This section looks for the biaxial strain in the plane normal to [001] at which Zr (hcp) has a pressure of 0.9 GPa. A deviation of 0.2 GPa is allowed. The calculations use PBEsol in the unnamed plane-wave code. The calculations can only be done at -3, -2.5, -2, -1.5, -1, -0.5, +0.5, +1, +1.5, +2.5 and +3 %.

At +3 %, the first run gives −2.9 GPa. So far the result is too low. Since stretching a crystal lowers the pressure in it, the next setting should be −0.5 %. The run with −0.5 % gives 0.5 GPa. Following a straight line through the last two points, the target lies near −0.91 %. The next run is therefore at −1 %. It gives 1.0 GPa. This value is close enough to 0.9 GPa. No further runs are needed.